A search over crystals of four elements for a target electronic permittivity

Take 13 crystals of four elements. We look for an electronic permittivity of 4.478, with a tolerance of 0.100. We calculate one crystal after another with PBE in VASP. First, the known values. Earlier calculations give each candidate's minimum direct gap, as listed here.

| candidate | structure | minimum direct gap (eV) |
|---|---|---|
| Ba2TaBiO6 | Pmm2 | 2.358 |
| LuNbSi2O8 | I-4m2 | 2.793 |
| RbNaHI | P4mm | 3.613 |
| LiAgBrCl | P4/mmm | 3.181 |
| RbKGeF6 | P3m1 | 5.782 |
| RbKHgO2 | I4mm | 2.041 |
| ScGaIn2O6 | P-6m2 | 1.807 |
| Y3BePS4 | P-43m | 1.730 |
| Zn3CdSeS3 | Cm | 1.439 |
| LaNbSi2O8 | I-4m2 | 2.353 |
| Mg5Te2SeS2 | I-4m2 | 1.919 |
| Al2GaB2N5 | R3m | 3.405 |
| Sr2HfSnO6 | I4/m | 3.881 |

Here is a rule of thumb for crystals of four elements. When the minimum direct gap is larger, the electronic permittivity is mostly lower. Earlier results support this, and we use it to choose.

1. First up is Zn3CdSeS3, which gives 6.245.
2. The result is too high, so the next minimum direct gap should be larger. LuNbSi2O8 has 2.793 eV. It gives 4.533.

This meets 4.478 within the tolerance. So the search has found its crystal.